# Searching over the pressure for a target lattice parameter c in TiSiO4 (P2/c)

For TiSiO4 (P2/c), which pressure gives a lattice parameter c of 4.9399 Å, to within 0.0090 Å? Calculations with PBEsol, run in Quantum ESPRESSO 7.5, will tell us. The set of available settings is limited to 0, 4, 8 and 16 GPa.

At 0 GPa, the first calculation gives 5.1256 Å. At this stage the value is too high. We know that pressure usually shortens the lattice parameters, so we move to 4 GPa and obtain 5.0778 Å.

From a straight line through the two most recent points, the target lies near 15.5 GPa. At 16 GPa, the nearest available setting, the result is 4.9412 Å. The target of 4.9399 Å is met within the tolerance, and the search ends here.